Among 11 crystals of space group P4/nmm that contain oxygen, which one has a lattice parameter a of 3.979 Å, to within 0.009 Å? Each candidate is calculated in turn with r2SCAN+D3(BJ), using VASP 6.6.1.

For every candidate, the mean atomic mass is already known and is given in the following table.

| candidate | mean atomic mass (u) |
|---|---|
| LaCuSeO | 74 |
| ZnSn2O3 | 58 |
| Cd2FeClO3 | 52 |
| Sr2FeClO3 | 45 |
| Bi2Se2O | 118 |
| BiIO | 117 |
| BiBrO | 102 |
| LiHO | 8 |
| BiClO | 87 |
| ZnSnO2 | 54 |
| MgSnO2 | 44 |

Earlier results for crystals of space group P4/nmm that contain oxygen show that those with a higher mean atomic mass mostly have a larger lattice parameter a, and we use this to guide the choice.

1. We start with LiHO. Its lattice parameter a is calculated to be 3.475 Å.
2. The value lies below the target, and the next choice is therefore Bi2Se2O, with a higher mean atomic mass of 118 u. Its result is 4.039 Å.
3. A straight line through the last two results puts the target at a mean atomic mass of about 106 u. Of the remaining candidates, BiBrO comes nearest (102 u), and it gives 3.923 Å.
4. The last two results, joined by a straight line, point to a mean atomic mass near 110 u. We therefore try BiIO (117 u), the nearest remaining candidate, and obtain 3.994 Å.

Over four runs, no crystal matched. Taking the results and the search rule together, the mean atomic mass of the crystal sought ought to lie between 102 u and 117 u. No candidate left untried has a value in that range, so the search ends here. The best result was 3.994 Å, for BiIO.